Our goal is a volume per atom of 14.26 Å³ for CoCuAu2Pd2 (Pm), within 0.03 Å³, and the setting we can change is the biaxial strain in the (001) plane. We find it by running EAM calculations in LAMMPS 22 Jul 2025. The settings available to us are limited to -2, -1, 0, +1 and +2 %, so the search has to stay within these values.

We begin at 0 %. This first run gives 14.56 Å³. The value so far is too high. We know that stretching a crystal usually gives it more volume, so the next setting should lie on the side this points to. We try −1 %, which gives 14.41 Å³. A straight line through the last two runs reaches the target at about −2.0 %. The nearest setting available is −2 %, and it gives 14.26 Å³. Because this is within the tolerance, the search is finished after three runs.